**Crystals of space group I4mm that contain oxygen screened for a wanted volume per atom**

Among 12 crystals of space group I4mm that contain oxygen, we looked for a volume per atom of 13.97 Å³, within 0.20 Å³. The volume per atom was computed with PBE in GPAW 26.7.0 for one candidate at a time. The known mean atomic mass of every candidate is listed below.

| candidate | mean atomic mass (u) |
|---|---|
| WMoO5 | 51.40 |
| VMoO5 | 32.41 |
| SrCeCuO4 | 50.75 |
| CaTi2PbO6 | 43.90 |
| Rb2TaNbO6 | 54.08 |
| BaLaInO4 | 65.01 |
| SrCePdO4 | 56.88 |
| PbSbBrO2 | 88.17 |
| MgTi2PbO6 | 42.32 |
| LaInPdO4 | 60.59 |
| Ti2GePbO6 | 47.16 |
| SrCaTi2O6 | 31.94 |

We guided the choice by a trend seen in earlier results for crystals of space group I4mm that contain oxygen. Those with a higher mean atomic mass mostly show a larger volume per atom.

For SrCaTi2O6, the first candidate, the volume per atom is 12.29 Å³.

The result falls short of the target. MgTi2PbO6, with its higher mean atomic mass of 42.32 u, gives 13.73 Å³.

A linear estimate places the target near a mean atomic mass of 44.05 u. The closest remaining candidate is CaTi2PbO6, with 43.90 u, which gives 13.42 Å³.

The result for CaTi2PbO6 moved away from the target, against the rule of thumb. The mean atomic mass is not all that counts. To raise the result, we chose Ti2GePbO6, whose mean atomic mass is higher (47.16 u). This gives 13.94 Å³.

This is the crystal that was sought.